Tuning the density of Zr2SN2 (P6_3/mmc) by adjusting the pressure

The question here is at which pressure the density of Zr2SN2 (P6_3/mmc) reaches 5.684 g/cm³, within 0.008 g/cm³. We answer it with PET-MAD-S 1.6+D3(BJ) calculations in UPET 0.3.1. We were able to run the calculations at 0, 1.5, 3 and 4.5 GPa, and at no other settings.

At 0 GPa, the starting point, the result is 5.585 g/cm³.

Because pressure raises the density, a result that is too low tells us which side of the range to try next. We therefore choose 3 GPa and obtain 5.686 g/cm³.

The search is therefore complete after two runs.